Which of 11 crystals that contain zirconium has a maximum zone-centre phonon frequency without LO shift of 629 cm⁻¹, within 20 cm⁻¹? This is found by calculations with PET-OMat-S in UPET 0.3.1, one candidate at a time. Values of bulk modulus from earlier calculations are available for all candidates. They are shown here.

```
candidate	structure	bulk modulus (GPa)
ZrNbNi2	Pm	158.12
Zr2Nb2MoC5	R-3m	259.50
ZrNbZn2	Amm2	109.68
ZrWSi4	F222	162.39
Zr2NiRuSi2	R-3m	131.71
Zr5TaSi2C4	P-3m1	171.28
Zr3HfTi2N6	Cm	239.39
Zr2InNiAu	Cmmm	121.87
ZrGe5Pb4	I-4	39.23
Zr5SiN8	R-3m	193.51
ZrO2	P4_2/mnm	195.00
```

Earlier results for crystals that contain zirconium show that those with a higher bulk modulus mostly have a higher maximum zone-centre phonon frequency without LO shift. This is used to guide the choice.

First, Zr3HfTi2N6 is calculated. The result is 544 cm⁻¹. The result is too low. A higher bulk modulus is therefore sought. Zr2Nb2MoC5 is chosen (259.50 GPa), and it gives 628 cm⁻¹. The crystal sought has therefore been found.